The question is at which biaxial strain in the (001) plane the density of NbAlPb2O6 (P4/mmm) reaches 8.768 g/cm³, within 0.008 g/cm³. It is answered by calculations with LDA in VASP. At settings other than 0, +0.5, +1 and +1.5 %, no runs could be done.

A first run is made at 0 %. It gives 8.828 g/cm³. The current result is too high, and stretching a crystal usually lowers its density. This fixes the side on which the next setting is chosen. At +1 % the calculation gives 8.720 g/cm³. A linear estimate from the last two results places the target near +0.56 %. The run is made at +0.5 %, the closest available setting, and yields 8.774 g/cm³. Since this value satisfies the tolerance, the search terminates after three runs.

For reference, the complete sequence of runs is given below.

| strain (%) | density (g/cm³) |
|---|---|
| 0 | 8.828 |
| 1 | 8.720 |
| 0.5 | 8.774 |